**Target surface energy of VAlC2 (P6_3mc) and the corresponding thickness of a film with (10-10) faces**

We require the thickness of a film with (10-10) faces that brings the surface energy of VAlC2 (P6_3mc) to 1.73 J/m² (tolerance 0.01 J/m²). Runs were made with UPET at the PET-OMat-S level. The settings that can be calculated are 5.7, 8.6, 11.4 and 14.3 Å. Values in between cannot be run.

We began at 5.7 Å, which gives 1.55 J/m². The first result, taken at the end of the range, falls short of the target. That leaves settings on one side only, and 11.4 Å is tried next, giving 1.71 J/m². Moving the right way, but not far enough: the search continued to 14.3 Å, giving 1.73 J/m². That lies within tolerance, and no further runs are needed.

All calculations referred to above are set out below in the order performed.

```json
[
  {"thickness (Å)": 5.7, "surface energy (J/m²)": 1.55},
  {"thickness (Å)": 11.4, "surface energy (J/m²)": 1.71},
  {"thickness (Å)": 14.3, "surface energy (J/m²)": 1.73}
]
```